The task: find, among 11 films with (11-20) faces, a crystal whose ionisation energy comes within 0.04 eV of 5.95 eV. VASP 6.6.1 computes one candidate after the other with HSE03. The structures come from an earlier relaxation with r2SCAN.

Earlier work has calculated the band gap for all candidates. The table lists them.

| candidate | crystal structure | film | band gap (eV) |
|---|---|---|---|
| MgZnO2(11-20) | R3m | 6.5 Å | 3.272 |
| GeC5(11-20) | P3m1 | 8.3 Å | 0.984 |
| Cd2HgTeS2(11-20) | P3m1 | 8.6 Å | 1.734 |
| Hg2TeSe(11-20) | R3m | 4.6 Å | 1.720 |
| Ge4SnTe4Se(11-20) | R3m | 6.3 Å | 0.908 |
| Al2In3As5(11-20) | R3m | 6.3 Å | 0.882 |
| AlGaIn3P5(11-20) | R3m | 8.1 Å | 1.900 |
| ZnHgTeSe(11-20) | P3m1 | 6.5 Å | 1.954 |
| CdHgSeS(11-20) | R3m | 4.2 Å | 2.200 |
| AlGaPN(11-20) | P3m1 | 5.2 Å | 1.827 |
| InSb(11-20) | wurtzite | 6.9 Å | 1.101 |

Earlier data on films with (11-20) faces suggest that the band gap and the ionisation energy rise together: a larger band gap mostly comes with a higher ionisation energy. The choice of candidates follows this.

We begin with AlGaIn3P5(11-20), which gives 5.70 eV.

Since the value lies below the target, we choose ZnHgTeSe(11-20) for its larger band gap, 1.954 eV. Its result is 5.93 eV.

With that, the search finds its crystal and ends.